I wanted to know at which thickness of a film with (10-10) faces the minimum direct gap of ZnO (wurtzite) reaches 1.286 eV, within 0.020 eV. I answered this with calculations using PBEsol in GPAW 26.7.0. My runs can be set up at 5.6, 8.4, 11.2 and 14 Å and nowhere else.

The first run, at 14 Å, gives 0.786 eV.
My first run used a setting at one end of the range, and its value came out too low. That leaves only the settings on one side, so I ran 11.2 Å next. It gives 0.867 eV.
Since the step went the right way but stopped short, I continued to 8.4 Å, which gives 0.998 eV.
That was the right direction, but not far enough. The next run, at 5.6 Å, gives 1.284 eV.
This is within the tolerance, so I ended the search here.